**CsCaCl3 (cubic perovskite): density as a function of biaxial strain in the (110) plane**

This entry seeks the biaxial strain in the (110) plane at which CsCaCl3 (cubic perovskite) has a density of 2.76 g/cm³. A deviation of 0.01 g/cm³ is accepted. The runs use PBE in the unnamed code. Each run must use one of the settings -3, -1.5, 0, +1.5 and +3 %.

Starting at 0 % gives a value of 2.84 g/cm³. The result up to now is too high. The relevant fact is that stretching a crystal usually lowers its density. This points toward +3 %. At +3 % the value is 2.74 g/cm³.

The runs at 0 % and +3 % lie on either side of the target. A run at +1.5 %, in between, gives 2.79 g/cm³. The settings +1.5 % and +3 % are neighbours among those available. The target of 2.76 g/cm³ lies between their results. Neither result is within the tolerance. The closer of the two is +3 %, with 2.74 g/cm³. A straight line between the two results reaches the target at about +2.4 %.